## Locating the share of Cd replaced by Hg that yields a desired maximum zone-centre vibration frequency for CdO (rock salt)

At which share of Cd replaced by Hg does the maximum zone-centre vibration frequency of CdO (rock salt) reach 305.66 cm⁻¹, within 4.00 cm⁻¹? We answer this with PBEsol calculations in the unnamed code. Calculations are available only at 0, 25, 50, 75 and 100 %.

At 75 %, the initial calculation yields 325.59 cm⁻¹.

The value is too high. To learn which way to move, a second run at 100 % is made, giving 308.13 cm⁻¹.

This lies within the tolerance, and the search ends after two runs.